Adjusting biaxial strain in the (0001) plane to reach a specified maximum zone-centre phonon frequency without LO shift in Ga2In2Se3S (P3m1)

For Ga2In2Se3S (P3m1), the biaxial strain in the (0001) plane is varied until the maximum zone-centre phonon frequency without LO shift comes to 299 cm⁻¹, within 2 cm⁻¹. The calculations use PBE+D3(BJ) in the unnamed code. Only the settings -2, -1, 0, +1 and +2 % are available for runs.

Starting at 0 % gives 290 cm⁻¹. Since one run cannot show the direction, and the value is below the target, the next run is at +2 %. It yields 275 cm⁻¹. From the last two runs, a linear estimate gives roughly -1.2 %. The closest setting that can be used is -1 %. It yields 298 cm⁻¹. This is within the tolerance, and the search ends after three runs.